**Screening crystals of space group P3m1 that contain selenium for a target formation energy**

Which of 8 crystals of space group P3m1 that contain selenium has a formation energy of -0.6995 eV/atom, within 0.0200 eV/atom? To find out, we calculate the formation energy for one candidate after another with WC in Quantum ESPRESSO. Below, each candidate is shown with its mean atomic mass, known beforehand.

| candidate | mean atomic mass (u) |
|---|---|
| HgPbSe2 | 141.4 |
| MgZnSeS | 50.2 |
| HgCdSe2 | 117.7 |
| Zn6TeSe3S2 | 68.4 |
| MgCdSeS | 61.9 |
| MgPbSeS | 85.6 |
| Cd6TeSe3S2 | 91.9 |
| Cd2TeSe | 107.8 |

To pick candidates, we rely on what earlier results for crystals of space group P3m1 that contain selenium show: those with a higher mean atomic mass mostly also have a higher formation energy.

1. For MgZnSeS, the first candidate, the calculation yields -0.9739 eV/atom.
2. Below target. The next choice is MgPbSeS, with a higher mean atomic mass of 85.6 u. Its result is -0.7650 eV/atom.
3. The linear estimate from the last two results is a mean atomic mass of about 96.7 u, so we take Cd6TeSe3S2, whose mean atomic mass of 91.9 u is nearest among those left. It gives -0.5209 eV/atom.

The search ends here without a match. Going by the results so far and the rule that guided the search, the crystal we are after should have a mean atomic mass between 85.6 u and 91.9 u, but none of the candidates we have not yet tried falls in that range. The closest result came from MgPbSeS, at -0.7650 eV/atom.